For CdS (wurtzite), I searched for the biaxial strain in the (0001) plane that sets its mean nearest-neighbour distance to 2.5462 Å, within 0.0010 Å, using PBEsol in VASP 6.6.1. Only the following settings could be computed: 0, +1.5, +3 and +4.5 %.

I started at +4.5 % and got 2.5529 Å. So far the value was too high. It is well established that stretching a crystal usually moves its atoms apart, so the next setting to try was +3 %, and it gave 2.5469 Å. That is close enough to the target of 2.5462 Å, so the search ends after two runs.